Among 12 crystals of space group P3m1 that contain oxygen, a crystal is sought whose density is 8.4 g/cm³, within 0.1 g/cm³. Each candidate is calculated in turn with WC, using SIESTA 5.4.2. The table below gives the known mean atomic mass of every candidate.

\begin{tabular}{lr}
\hline
candidate & mean atomic mass (u) \\
\hline
LaScO3 & 46.37 \\
ZnCdO2 & 52.45 \\
LuYBi2O6 & 77.78 \\
MgCd3Cu2O6 & 48.72 \\
MgCd3Sn2O6 & 57.91 \\
LaLuO3 & 72.38 \\
Mg2ZnCdO4 & 36.30 \\
YScO3 & 36.37 \\
Ba2SrHfTi2O9 & 52.03 \\
MgZn2Cd3O6 & 49.02 \\
LaLu2ScO6 & 62.98 \\
ScGaO3 & 32.54 \\
\hline
\end{tabular}

Among crystals of space group P3m1 that contain oxygen, a higher mean atomic mass has in earlier results mostly gone with a higher density. The search makes use of this.

The first candidate is LaLu2ScO6, whose density comes out as 8.0 g/cm³.

This is too low, so a crystal with a higher mean atomic mass is taken next: LaLuO3, whose mean atomic mass is 72.38 u. It gives 8.4 g/cm³.

The crystal therefore meets the requirement, and the search stops after two runs.